At which strain along [1-100] under uniaxial stress does AlB5N6 (P-62m) have a mean nearest-neighbour distance of 1.480 Å? A deviation of up to 0.002 Å is accepted. The search uses PBE+D3(BJ) calculations run in Quantum ESPRESSO 7.5. Only the settings -4.5, -3, -1.5 and 0 % are available for runs.

Run 1: -1.5 %. Result: 1.475 Å.

Status: the value is too low. Known relation: stretching a crystal usually moves its atoms apart. Next setting: 0 %. Result: 1.486 Å.

The settings -1.5 % and 0 % are neighbours in the range. The target of 1.480 Å lies between their results. Neither result is within the tolerance. The closer one is -1.5 %, with 1.475 Å. A straight line between the two results reaches the target at about -0.8 %.